The biaxial strain in the (001) plane that brings Zr3Ti4NbSi8 (Pmm2) to the wanted in-plane stress

The task is to find the biaxial strain in the (001) plane at which Zr3Ti4NbSi8 (Pmm2) has an in-plane stress of −5.275 GPa, within 0.500 GPa. I use MACE-MPA-0 calculations in MACE 0.3.16 for it. The available runs cover -1.6, -0.8, +0.8 and +1.6 %, with nothing in between.

My first run is at −0.8 %. It gives −2.408 GPa. The value so far is too high. Since more stretching needs more tensile stress, I move to −1.6 %, which gives −5.063 GPa. This lies within the tolerance, so I stop the search.